**Adjusting the share of S replaced by Se to set the longitudinal speed of sound of BaS (rock salt)**

The target is a longitudinal speed of sound of 3.664 km/s for BaS (rock salt), with a tolerance of 0.030 km/s. We vary the share of S replaced by Se and calculate each setting with PBE in GPAW 26.7.0. We can run the calculation at 0, 50, 75 and 100 %, and at no other setting.

We start at 75 % and obtain 3.780 km/s. The value is above the target. With only one point we cannot tell the direction, so we try 100 % next and get 3.657 km/s. This meets the target of 3.664 km/s within the tolerance, so no further runs are needed.